### Tuning the volume per atom of CoCuSiGe (Pmc2_1) by strain along [010] under uniaxial stress

The question is which strain along [010] under uniaxial stress gives CoCuSiGe (Pmc2_1) a volume per atom of 12.925 Å³, allowing 0.010 Å³. It is settled by PBEsol calculations in GPAW. The data cover the settings -2.4, -1.2, 0, +1.2 and +2.4 % and no others.

At +1.2 %, the starting point, the result is 12.985 Å³. Given that stretching a crystal usually gives it more volume, and that the present result is too high, the search continues with 0 %. The value there is 12.921 Å³. That result meets the target of 12.925 Å³ within the tolerance, so no further runs are needed. An exact value of 12.925 Å³ corresponds, by interpolation, to about +0.08 %.